**Locating a desired value of change in volume per atom among point defects in crystals that contain gold**

The question is which of 8 point defects in crystals that contain gold has a change in volume per atom of 2.08 %, within 0.20 %. The change in volume per atom is calculated with PET-OMat-S+D3(BJ) in UPET, one candidate at a time. The distance to the site's neighbours of each candidate is known from earlier calculations and is listed in the following table.

```
candidate   crystal structure                                                               defect  mean distance to neighbours (Å)
CsAuTe                   Pmma  As-doped, −2.4% biaxial strain in the (001) plane, cell of 24 atoms                            2.454
RbAuO                  I4/mmm                                                                25% F                            2.637
AuBr                 P4_2/ncm  Pb-doped, −1.6% biaxial strain in the (001) plane, cell of 32 atoms                            2.949
LaAuO2               P6_3/mmc                                           Mg-doped, cell of 32 atoms                            2.242
RbAu                CsCl type                                           Cd-doped, cell of 32 atoms                            3.685
Ba2AgAuBi2              P-6m2                                           Mg-doped, cell of 24 atoms                            2.936
BaAu2SnS4              C222_1                                            V-doped, cell of 32 atoms                            2.242
Au2P3                    C2/m                                                             8.33% Te                            2.575
```

Among point defects in crystals that contain gold, a larger distance to the site's neighbours has in earlier results mostly gone with a larger change in volume per atom, which served as a guide in choosing the next candidate. A calculation for Mg-doped LaAuO2, the first candidate, yields -3.61 %. The result lies below the target, and the search moves to a larger distance to the site's neighbours. For Pb-doped AuBr (2.949 Å) the calculation yields 2.10 %. Its result meets the target of 2.08 % within the tolerance, which identifies it as the crystal sought.